### Reaching a chosen volume per atom in Li2Te (antifluorite) by adjusting the pressure

We determine the pressure at which the volume per atom of Li2Te (antifluorite) reaches 23.18 Å³ within 0.07 Å³, using r2SCAN calculations in GPAW 26.7.0. The accessible settings are limited to 0, 0.5, 1 and 2 GPa.

A first calculation at 0.5 GPa returns 22.78 Å³.

At this stage the result is too low. It is known that pressure lowers the volume per atom. The search therefore moves to 0 GPa, which yields 23.20 Å³.

This value is within the tolerance, and the search stops here after two runs.

The interpolated setting for exactly 23.18 Å³ is about 0.024 GPa.